This page records a search among 12 crystals of three elements for a volume per atom of 22.05 Å³ (tolerance 1.00 Å³). Each candidate was calculated individually with SCAN as implemented in VASP 6.6.1.

The following table gives the previously known mean atomic mass for every candidate.

| candidate | structure | mean atomic mass (u) |
|---|---|---|
| B2BiAs | P-4m2 | 76.38 |
| ZrMo3N4 | P2/m | 54.39 |
| Cd4CuAs3 | P-6m2 | 92.24 |
| Cs3RbI4 | Im-3m | 123.97 |
| AlHO2 | Pa-3 | 15.00 |
| ZrGeO4 | I-4m2 | 37.98 |
| Lu3AlC | Pm-3m | 112.78 |
| LaTeCl | P4/nmm | 100.65 |
| AlBP2 | R3m | 24.93 |
| Mg2TeS | P3m1 | 52.07 |
| Cs3RbBr4 | Im-3m | 100.48 |
| KNaTe | half-Heusler | 63.23 |

For crystals of three elements, earlier results indicate that the volume per atom is mostly larger where the mean atomic mass is higher. The choice of candidates follows this tendency.

For Cs3RbBr4, the first candidate, the calculated volume per atom is 38.84 Å³. The next candidate is ZrMo3N4, selected for its lower mean atomic mass of 54.39 u, since the previous value was too high. Its result is 10.47 Å³. Linear estimate from the last two points: target at a mean atomic mass of about 73.20 u. Closest remaining candidate: B2BiAs, at 76.38 u. Result: 16.92 Å³. Linear estimate from the last two results: a mean atomic mass of about 93.87 u. The closest remaining candidate is Cd4CuAs3, at 92.24 u. It gives 21.91 Å³. The result falls within the tolerance, so this crystal is the one that was looked for, and the search ends after four runs.